PBE calculations in GPAW are used to find the biaxial strain in the (001) plane at which the volume per atom of AlNi3C (Pm-3m) equals 10.49 Å³ to within 0.02 Å³. Runs are available at -2.25, -1.5, -0.75 and 0 % and at no other settings.

The search opens with a run at 0 %, which gives 10.75 Å³. The value obtained so far is too high. Since stretching a crystal usually gives it more volume, the next run uses −0.75 %, which gives 10.64 Å³.

At −1.5 %, the available setting closest to the linear estimate of −1.77 % from the last two runs, the result is 10.53 Å³. The change was in the right direction but too small. Going further, to −2.25 %, gives 10.42 Å³. The search ends without a match. The target of 10.49 Å³ falls between the results of −2.25 % and −1.5 %, which are adjacent among the available settings, yet neither comes within the tolerance. Of the two, −1.5 % is closer, at 10.53 Å³, and linear interpolation puts the target near −1.77 %.